For KFe2S6 (Fd-3m), where does the net spin moment per atom hit 0.40 μB, to within 0.01 μB, as we vary the pressure? We find out with PBE in VASP. Now, runs can be done at 0, 2, 4 and 8 GPa, but not at any other setting.

The first run is at 0 GPa, and it comes out at 0.44 μB. The first run lay at the limit of the available settings, and its value is too high. Of the settings left, 4 GPa is taken next. The result is 0.35 μB. A straight line through the last two runs reaches the target at about 1.8 GPa. The nearest setting we can use is 2 GPa, and it gives 0.40 μB. That result is within the tolerance, and the search ends.